## A search of films with (110) faces by ionisation energy

The question is which of 10 films with (110) faces has an ionisation energy of 8.4 eV, within 0.1 eV. I calculated the ionisation energy for one candidate at a time, with vdW-DF-cx in SIESTA. I took structures that had already been relaxed with PBE.

Here is the band gap of each candidate, taken from earlier calculations.

```
candidate     crystal structure                     film  band gap (eV)
HfGeTe4(110)             Cmc2_1                   11.5 Å          0.496
Li2Te(110)         antifluorite                   11.5 Å          2.966
Y2Si2O7(110)               C2/m                    5.4 Å          3.776
BP(110)                       –   10 Å, P at the surface          0.520
Al2O3(110)                 C2/m                   11.4 Å          3.177
AgPS3(110)                 C2/m                   17.0 Å          1.453
Na2HgO2(110)             I4/mmm                    7.4 Å          1.930
B3P2N(110)                    –   10 Å, N at the surface          0.727
B3AsP2(110)                   –  10 Å, As at the surface          0.625
SiGeO4(110)              C222_1                   10.2 Å          3.941
```

For films with (110) faces, earlier results link the two properties. Those with a larger band gap mostly have a higher ionisation energy. I picked candidates on that basis.

The first candidate is Na2HgO2(110). Its ionisation energy comes out as 4.5 eV. Too low, so I picked SiGeO4(110), whose band gap is larger at 3.941 eV. Its result is 8.4 eV. So this is the crystal that meets 8.4 eV.